At which biaxial strain in the (001) plane does the density of TiCoF6 (P4/mmm) come to 3.109 g/cm³, within 0.009 g/cm³? I settle this with PBEsol calculations in GPAW. The protocol allows runs at -1.6, -0.8, 0, +0.8 and +1.6 % and at no other settings.

I start at 0 %. The result is 3.157 g/cm³.

The last run left the value too high. Given that stretching a crystal usually lowers its density, the next setting should be +0.8 %. With it I get 3.111 g/cm³. This is within the tolerance, so I stop here.